# Reaching a wanted volume per atom in Al3AsP2 (I-4m2) by adjusting the biaxial strain in the (110) plane

For Al3AsP2 (I-4m2), we look for the biaxial strain in the (110) plane that brings the volume per atom to 21.55 Å³, allowing a deviation of 0.02 Å³, and we do so by running GFN1-xTB calculations in tblite. The calculations, however, can be carried out only at -0.5, 0, +0.5 and +1 %, so any answer has to come from among these settings.

The first run, at -0.5 %, gives 21.36 Å³. We know that stretching a crystal usually gives it more volume. With the current value too low, this points us toward 0 %, and the run there gives 21.47 Å³. A linear estimate from the last two runs places the target near +0.36 %. The nearest setting we can use is +0.5 %, and there the calculation gives 21.56 Å³. That falls within the tolerance, so no further runs are needed, and the search is complete after three runs.